Which of 12 crystals that contain oxygen has a band gap of 0.949 eV, within 0.200 eV? We calculate the band gap for one candidate at a time, with PBEsol in VASP. Below is the mean nearest-neighbour distance of each candidate, as found in earlier calculations.

| candidate | mean nearest-neighbour distance (Å) |
|---|---|
| Mg3ZnSi4O12 (C2) | 1.705 |
| KEuHfCrO6 (F-43m) | 2.065 |
| Sr2TiTaO6 (P4/mmm) | 2.146 |
| KBa2BrO6 (Fm-3m) | 2.095 |
| La2NiHgO6 (R-3) | 2.025 |
| SiGe3O8 (Immm) | 1.831 |
| Al2PbO4 (Ama2) | 1.838 |
| ZnSn2O3 (P-3m1) | 2.340 |
| SiO2 (Fddd) | 1.616 |
| B6O (R-3m) | 1.575 |
| NbRuPb2O6 (I4/m) | 2.124 |
| Hg2Re2O7 (Fd-3m) | 2.019 |

Among crystals that contain oxygen, a larger mean nearest-neighbour distance mostly goes with a smaller band gap. Earlier results show this. It guides our choice.

Our first choice is Sr2TiTaO6. The calculated band gap is 0.000 eV. Too low. We need a smaller mean nearest-neighbour distance, so we take La2NiHgO6 (2.025 Å). It gives 0.971 eV. It is within the tolerance, so the search ends with this crystal.